The target is a volume per atom of 11.05 Å³ ± 0.01 Å³ for Ca3Mn2O7 (Cmc2_1). The required strain along [001] under uniaxial stress is found from r2SCAN runs in VASP. The accessible settings are restricted to -1.5, 0, +1.5 and +3 %.

Starting at 0 % gives 11.13 Å³. The current value is too high, and stretching a crystal usually gives it more volume. The search therefore moves to -1.5 %, with 11.06 Å³. This meets the target of 11.05 Å³ within tolerance, ending the search after two runs.